Our candidates are 11 crystals of space group P2_1. The goal is a longitudinal speed of sound of 4.254 km/s, within 0.080 km/s. Each calculation uses PET-OMat-S in UPET and covers one crystal.

Here is the mean atomic mass of each candidate. These values are already known.

```
candidate   mean atomic mass (u)
MnPtSiGe                      88
SiSn                          73
Pd4Si3Ge                      73
InCo2Sb                       89
Fe2SbAsS2                     62
Mn2SiGe                       53
Pd2Sb2PI                     102
Pd4Ge2SnPb                   112
Pd2Sb2PBr                     95
ZnTl2Br4                     113
Pd2Sb2PCl                     87
```

Earlier results for crystals of space group P2_1 show that those with a higher mean atomic mass mostly have a lower longitudinal speed of sound. We use this to guide the choice. Our first calculation is for Pd4Ge2SnPb. It gives 3.835 km/s. The result is too low. We move to a lower mean atomic mass and take Pd2Sb2PI (102 u). It gives 3.863 km/s. Too low. The next candidate should have a lower mean atomic mass. We choose Pd2Sb2PBr, whose mean atomic mass is 95 u, and get 3.959 km/s. We are below the target. So we look for a lower mean atomic mass. InCo2Sb, at 89 u, gives 4.292 km/s. This is the crystal we were looking for.